Target: a band gap of 1.9 eV, within 0.1 eV, for HfTiSiGeO8 (I-4m2). Setting varied: pressure. Method: PBEsol in VASP 6.6.1. Calculations are available only at 0, 5, 10 and 20 GPa.

Starting at 0 GPa, the value is 1.1 eV. Starting from an end of the range gave a value that was too low. All remaining settings lie on one side, and 5 GPa is next. The result is 1.3 eV. Drawing a straight line through the last two points puts the target near 20.0 GPa. At 20 GPa, the nearest available setting, the value is 1.9 eV. That result meets the target of 1.9 eV within the tolerance. The search stops after three runs.

All runs described above are listed below in the order they were made.

```
pressure (GPa)	band gap (eV)
0	1.1
5	1.3
20	1.9
```